The search covers 15 crystals of space group R3 for a band gap of 3.226 eV ± 0.200 eV. Each candidate is calculated separately with TPSS in VASP.

Earlier calculations provide the following volumes per atom for the candidates.

| candidate | volume per atom (Å³) |
|---|---|
| Al4NiPt3 | 14.096 |
| NbV3W2C3 | 11.901 |
| Nb2V3WC3 | 12.223 |
| Sc2AlGaO6 | 10.381 |
| ZnCd5Se6 | 28.479 |
| Al4CuPt3 | 14.377 |
| ZnCd5Te6 | 34.725 |
| AlB5N6 | 6.673 |
| Hf3Si3N8 | 11.662 |
| ScAlGa2O6 | 10.005 |
| Sc2GaInO6 | 11.626 |
| AlGa3O6 | 9.553 |
| AlGa5N6 | 11.426 |
| Sc3AlO6 | 10.953 |
| Al4Pt3Rh | 14.464 |

Earlier results for crystals of space group R3 show that those with a larger volume per atom mostly have a smaller band gap. This guides the choice of the next candidate.

The search starts with Al4NiPt3: band gap is 0.000 eV. AlB5N6 follows, chosen for its smaller volume per atom of 6.673 Å³. Result: 5.236 eV. Estimating linearly, the target corresponds to a volume per atom of about 9.523 Å³. AlGa3O6, at 9.553 Å³, is run next and gives 3.305 eV. The target is met within the tolerance, and this crystal ends the search.